The aim is to find the share of Pb replaced by Sn at which CsPbBr3 (cubic perovskite) has a mean nearest-neighbour distance of 3.1244 Å, within 0.0020 Å. The mean nearest-neighbour distance is calculated with PBEsol in GPAW. Calculations are available only at 0, 33.3, 66.7 and 100 %.

At 100 %, the first run yields 3.1170 Å.

With the extreme setting already giving too low a value, only settings in one direction are left to test. Next is 66.7 %, with a result of 3.1231 Å.

This run is within the tolerance, and the search concludes after two runs.